**Determination of the pressure at which B6AsN5 (Cm) attains a specified mean nearest-neighbour distance**

Calculations with PBEsol, carried out in VASP, were used to determine the pressure at which the mean nearest-neighbour distance of B6AsN5 (Cm) equals 1.5972 Å within 0.0010 Å. Results exist for the settings 0, 4, 8 and 12 GPa only. Intermediate settings were not computed.

The search begins at 12 GPa, where the result is 1.5888 Å. As pressure usually brings the atoms closer together, and the value obtained so far was too low, the search continued with 8 GPa. The result was 1.5941 Å. On a straight line through the last two results, the target lies at approximately 5.7 GPa. At 4 GPa, the closest available setting, the value is 1.5995 Å. The closest result, 1.5995 Å, was obtained with 4 GPa, but it is not within the tolerance. Neither is the result of the neighbouring setting. The two settings, 4 GPa and 8 GPa, give values on either side of 1.5972 Å, and a linear estimate places the target at approximately 5.7 GPa.